**A worked example: number of layers and the ionisation energy of SnSe2 (CdI2 type)**

Here we search for one setting. What number of layers brings the ionisation energy of SnSe2 (CdI2 type) to 6.361 eV? We accept any result within 0.008 eV. The runs use GPAW 26.7.0 with HSE06@PBE. The structures used here were not relaxed with the same method. They had been relaxed with PBE+D3(BJ) first. Our choice is limited to 1, 2, 3 and 5 layers. Any other setting is outside what we can compute.

We start at 3 layers. The result is 6.340 eV. The value is below the target. With a single point we cannot yet see the direction. We try 1 layer. The result is 6.396 eV.

The target lies between the results at 1 layer and 3 layers. So we try 2 layers, which lies between them. It gives 6.362 eV. That meets the tolerance. No further runs are needed.

All runs are collected in the following table. They appear in the order in which they were done.

```
layers  ionisation energy (eV)
3                        6.340
1                        6.396
2                        6.362
```